## Search among crystals that contain iron for a target transverse speed of sound

Aim of this series: pick out, from 11 crystals that contain iron, a crystal with a transverse speed of sound of 2.261 km/s within 0.090 km/s, calculating one candidate at a time with HSE06 in the unnamed code. The mean nearest-neighbour distance of each candidate was already known from earlier calculations:

```
candidate,structure,mean nearest-neighbour distance (Å)
GaFeCo2,Heusler,2.4963
V2FeMo,Heusler,2.5464
FeCo2Ge,Heusler,2.4763
FeSi2,P4/mmm,2.3340
V2FeW,Heusler,2.5595
FeCo2Pb,Heusler,2.6554
SrYFe2O5,P4/mmm,2.1045
FeCoRuGe,F-43m,2.5407
CaYFe2O5,P4/mmm,2.0906
V2CrFe,Heusler,2.4697
FeSn,CsCl type,2.6631
```

Previous results for crystals that contain iron had shown that the transverse speed of sound was mostly lower where the mean nearest-neighbour distance was larger. This was used to pick candidates.

The search began with FeCoRuGe. Result: 3.027 km/s. Above target, so the search went to FeSn, whose mean nearest-neighbour distance of 2.6631 Å is larger. Result: 1.786 km/s. A linear estimate gave a mean nearest-neighbour distance of about 2.6163 Å for the target. Among the remaining crystals, FeCo2Pb (2.6554 Å) came nearest. It gave 2.212 km/s. The value fell within the tolerance, so the search ended with this crystal.